# Choosing the biaxial strain in the (0001) plane to tune the volume per atom of Hf3Al3C5 (P6_3/mmc)

Using the unnamed code and r2SCAN, we sought the biaxial strain in the (0001) plane at which the volume per atom of Hf3Al3C5 (P6_3/mmc) comes to 11.685 Å³, with a tolerance of 0.040 Å³. The possible settings are -2, -1, 0, +1 and +2 %, and no others.

At 0 %, the starting value is 11.875 Å³. −1 % is run next, because the value is too high and stretching a crystal usually gives it more volume. It gives 11.694 Å³. That is within tolerance, so no further run is needed. The search took two runs.